For BN (P-6m2), we look for the strain along [1-100] under uniaxial stress that brings the maximum zone-centre phonon frequency without LO shift to 1435.2 cm⁻¹, within 8.0 cm⁻¹. Each run uses r2SCAN+rVV10 in the unnamed code. The runs are limited to -4.5, -3, -1.5 and 0 %, and nothing in between.

We start at 0 % and get 1374.9 cm⁻¹.

Starting at an end of the range, we get a value that is too low. That leaves one direction to search in. -1.5 % comes next and gives 1418.8 cm⁻¹.

That step goes the right way but not far enough, so we push on to -3 %, which gives 1460.7 cm⁻¹.

No setting does the job. The neighbours -3 % and -1.5 % bracket 1435.2 cm⁻¹, but both miss the tolerance. Of the two, -1.5 % gets nearest, with 1418.8 cm⁻¹. Interpolating linearly between them, we would hit 1435.2 cm⁻¹ at about -2.1 %.

The table below lists every run from above, in the order we ran them.

| strain (%) | max. phonon at Γ, no LO shift (cm⁻¹) |
|---|---|
| 0 | 1374.9 |
| -1.5 | 1418.8 |
| -3 | 1460.7 |